### Finding a crystal with the required Fermi velocity among crystals of two elements

Task: among 10 crystals of two elements, identify one whose Fermi velocity is 3.480 ×10⁵ m/s to within 0.300 ×10⁵ m/s. The Fermi velocity is obtained with SCAN calculations in GPAW 26.7.0, one crystal at a time. Before these calculations, the structures were relaxed with r2SCAN+D3(BJ).

The candidates are listed below with their mean atomic mass, which is known beforehand.

| candidate | structure | mean atomic mass (u) |
|---|---|---|
| BiI | CsCl type | 167.9 |
| BiI | rock salt | 167.9 |
| ZrTe2 | CdI2 type | 115.5 |
| BiI | P6_3/mmc | 167.9 |
| TiSe2 | CdI2 type | 68.6 |
| TaS2 | CdI2 type | 81.7 |
| TaO2 | CdI2 type | 71.0 |
| ZrSe2 | fluorite | 83.1 |
| GaTe | zinc blende | 98.7 |
| GaTe | NiAs type | 98.7 |

Among crystals of two elements, a higher mean atomic mass has mostly gone with a higher Fermi velocity in earlier results, and we use this to choose. Candidate 1 is GaTe (zinc blende), with a Fermi velocity of 4.327 ×10⁵ m/s. The result is too high, so a crystal with a lower mean atomic mass comes next: ZrSe2, with a mean atomic mass of 83.1 u. It gives 3.339 ×10⁵ m/s. The result agrees with the target of 3.480 ×10⁵ m/s within the tolerance, so this is the crystal sought.